This section searches 11 crystals of three elements for a minimum direct gap of 0.78 eV ± 0.10 eV. Calculations use HSE06 in VASP 6.6.1, one candidate at a time. Before the property calculations, each structure was relaxed with r2SCAN. The following table lists the known mean atomic mass of each candidate.

| candidate | structure | mean atomic mass (u) |
|---|---|---|
| VCu3O4 | I-42m | 38.2 |
| AlIn7As8 | P-42m | 89.4 |
| MgCdSe2 | P-4m2 | 73.7 |
| In7As3P4 | R3m | 82.3 |
| Al7Sb2P5 | R3m | 41.9 |
| HfTiSe4 | P2_1/m | 90.4 |
| Ga6As5P | P3m1 | 68.7 |
| ScPO4 | I4_1/amd | 23.3 |
| BaCuF3 | cubic perovskite | 51.6 |
| Mg2TeS | I-42d | 52.1 |
| TiSnS4 | Imma | 49.1 |

The choice of the next candidate follows a trend seen in earlier results for crystals of three elements: a higher mean atomic mass mostly comes with a smaller minimum direct gap.

The first candidate is AlIn7As8. Its minimum direct gap is 0.66 eV.

This is too low, so a crystal with a lower mean atomic mass is next: MgCdSe2, with 73.7 u. It gives 2.48 eV.

Too high. Next candidate with a higher mean atomic mass: In7As3P4 (82.3 u), result 0.77 eV.

The crystal sought has been found, after three runs.